The aim is to find the share of In replaced by Zn at which In4Sb3P (P-43m) has a lattice parameter a of 6.3252 Å, to within 0.0070 Å. Calculations use PBE in VASP. Only the settings 0, 6.25, 12.5 and 25 % can be used.

A first calculation at 0 % yields 6.4665 Å. The first run was at an end of the available range, and the result came out too high. This leaves settings on one side only. The next choice is 6.25 %, which gives 6.4291 Å. From a straight line through the last two points, the target lies at about 23.6 %. The run at 25 % gives 6.3242 Å. This value is within the tolerance of the target. The search took three runs in total.